We want the number of layers that brings the ionisation energy of AlCl3 (C2/m) to 7.90 eV, allowing 0.01 eV either way. Calculations with PBE+D3(BJ) in Quantum ESPRESSO settle this. We can only run the calculation at 1, 2, 3 and 5 layers.

To begin with, we calculate at 5 layers and get 7.75 eV.

A first run at the outermost setting gave a value that was too low. The only way to go from there is toward the other end, so we tried 2 layers next and got 7.82 eV.

That moved in the right direction, though not far enough. The next run is at 1 layer, further on, and gives 7.90 eV.

That is inside the tolerance for a target of 7.90 eV, so we stop after three runs.